We look for the thickness of a film with (100) faces at which NbVN2 (Imm2) has a density of states near the Fermi level of 0.489 states/eV per atom, within 0.020 states/eV per atom. The runs use PBEsol in VASP 6.6.1. The available settings are 4.3, 5.7, 7.1 and 8.5 Å. No other settings can be run.

First run: 4.3 Å, giving 0.846 states/eV per atom. The first run used an end setting and gave a value that was too high. Only settings on one side remain. The next is 7.1 Å, which gives 0.379 states/eV per atom. At 4.3 Å and 7.1 Å the value is on opposite sides of the target. A run at 5.7 Å gives 0.496 states/eV per atom. That is close enough to 0.489 states/eV per atom. The search stops after three runs.

All runs described above are listed here in order.

| thickness (Å) | DOS within 0.2 eV of the Fermi level (states/eV per atom) |
|---|---|
| 4.3 | 0.846 |
| 7.1 | 0.379 |
| 5.7 | 0.496 |